This part searches for a value of the pressure that brings the lattice parameter c of H2SeO3 (P1) to 5.679 Å. Results within 0.008 Å count as a match. The method is rev-vdW-DF2, and the program is VASP. Results can be computed for 0, 2, 4 and 6 GPa, but not for any other setting.

The first calculation is at 0 GPa. The result is 5.832 Å. So far the result is too high. Since pressure usually shortens the lattice parameters, the next setting should be 2 GPa. The run with 2 GPa gives 5.748 Å. I drew a straight line through the last two results. It meets the target at about 3.6 GPa. The nearest setting is 4 GPa, which gives 5.711 Å. The last two runs define a straight line. This line reaches the target at roughly 5.7 GPa. The run at the nearest setting, 6 GPa, gives 5.676 Å. This value is close enough to 5.679 Å. No further runs are needed.